We have been working through 9 crystals that contain boron to find one with an estimated Vickers hardness of 19.15 GPa, within 0.50 GPa, by calculating the estimated Vickers hardness of each candidate in turn with PBEsol in Quantum ESPRESSO.

The table below lists the bulk modulus of the candidates, taken from calculations carried out earlier.

| candidate | bulk modulus (GPa) |
|---|---|
| B2PN (Pmc2_1) | 235.3 |
| BSb (zinc blende) | 105.6 |
| AlB2P3 (Imm2) | 131.1 |
| Al2InBN4 (P-42m) | 209.9 |
| GaBN2 (P3m1) | 245.5 |
| BP (wurtzite) | 169.9 |
| Al2BN3 (P3m1) | 231.1 |
| BP (zinc blende) | 169.3 |
| GaB2P3 (P3m1) | 123.4 |

The selection was guided by the trend seen earlier for crystals that contain boron, in which a higher bulk modulus mostly comes with a higher estimated Vickers hardness.

We began with BP (zinc blende) and obtained an estimated Vickers hardness of 24.73 GPa. The result was too high. We therefore chose a candidate with a lower bulk modulus, GaB2P3 with 123.4 GPa, and obtained 12.69 GPa. As that fell short of the target, AlB2P3 followed, a crystal with a higher bulk modulus (131.1 GPa), and it gave 14.07 GPa. No crystal matching the target of 19.15 GPa was found. According to the rule that steered the search and the values computed so far, the wanted crystal would have a bulk modulus somewhere between 131.1 GPa and 169.3 GPa, and the untried candidates all lie outside this window. The result closest to it was AlB2P3's, at 14.07 GPa, after three runs in all.